We searched for the pressure that brought the lattice parameter c of InSi (I-4m2) to 2.9075 Å, within 0.0020 Å, using PBEsol calculations performed with VASP. The grid of settings comprised 0, 0.5, 1, 1.5 and 2 GPa only.

Starting at 0 GPa, we obtained 2.9165 Å. Because pressure usually shortens the lattice parameters, and the result up to that point was too high, 1 GPa was chosen next. It gave 2.9004 Å.

From the last two points, a linear estimate put the target at roughly 0.56 GPa. The closest setting, 0.5 GPa, was used next and gave 2.9082 Å. With this result inside the tolerance, the search ended.